### Selecting from crystals that contain titanium by shear modulus

Using UPET 0.3.1 with PET-OMat-S, the workflow calculates the shear modulus of 8 crystals that contain titanium one by one until it finds a value of 134.45 GPa, within 3.00 GPa. For each candidate, the formation energy is known from previous calculations. The values are as follows.

| candidate | structure | formation energy (eV/atom) |
|---|---|---|
| HfTi2VSi4 | Pmmm | -0.4233 |
| TiCoRuW | P4mm | -0.1829 |
| Ti3Co2PtSi2Ge | Amm2 | -0.7757 |
| Ti2NiIrSi2 | P2_1/m | -0.9031 |
| ZrTiVSi3 | Amm2 | -0.5360 |
| TiWSiC3 | P3m1 | 0.1170 |
| Ti4AlPbC2 | P-6m2 | -0.6541 |
| ZrTiC2 | P4/nmm | -0.8224 |

Among crystals that contain titanium, earlier results show that those with a higher formation energy mostly have a lower shear modulus. This guides the choice of the next candidate.

The first candidate is HfTi2VSi4, whose shear modulus comes out as 47.44 GPa.

Since the result lies below the target, a crystal with a lower formation energy is taken next: ZrTiC2, at -0.8224 eV/atom, which gives 158.70 GPa.

The linear estimate from the last two results is a formation energy of about -0.7354 eV/atom. Among those left, Ti3Co2PtSi2Ge lies closest (-0.7757 eV/atom) and gives 82.15 GPa.

The search finishes without success after three runs. The computed values, read together with the selection rule, narrow the expected formation energy to the range from -0.8224 eV/atom to -0.7757 eV/atom, and no candidate that has not yet been run lies within it. The closest of the completed calculations was for ZrTiC2, which gave 158.70 GPa.